The task is to find, among 16 crystals of space group Cm, one with a minimum direct gap of 1.240 eV, within 0.070 eV. Candidates are calculated one by one with rev-vdW-DF2 in VASP. A relaxation with PBEsol preceded these calculations.

The mean atomic mass of each candidate is already known:

```
candidate     mean atomic mass (u)
NbVO5                        31.98
Na2HgSnSe3S                  79.28
AlIn5N6                      57.09
Al2AsP                       39.96
ZrSiGeN4                     35.42
Y2ScGaN4                     43.56
Ge3TeSeS                     76.09
InSbTe3                     123.88
Al4AsP3                      34.47
Li2HgSnSe3S                  75.27
SiGeSnN4                     39.35
ScIn5N6                      58.59
GeB12C2                      15.09
HfSiGeN4                     47.89
Ge4Sn2Te3Se3                 95.64
Ge2Bi2Te4Se                 128.07
```

The choice rests on earlier results for crystals of space group Cm. In these, the minimum direct gap mostly falls as the mean atomic mass rises.

For Al4AsP3, the first candidate, the calculation gives 1.689 eV.

Too high. Next comes a crystal with a higher mean atomic mass, AlIn5N6 (57.09 u). Result: 0.199 eV.

A straight line through the last two results puts the target at a mean atomic mass of about 41.29 u. Of the candidates left, Al2AsP comes nearest, at 39.96 u. It gives 1.703 eV.

Draw a straight line through the last two results. The target falls at a mean atomic mass of roughly 45.23 u. Next: Y2ScGaN4, with 43.56 u. It gives 1.309 eV.

That is close enough to 1.240 eV. This crystal is the answer.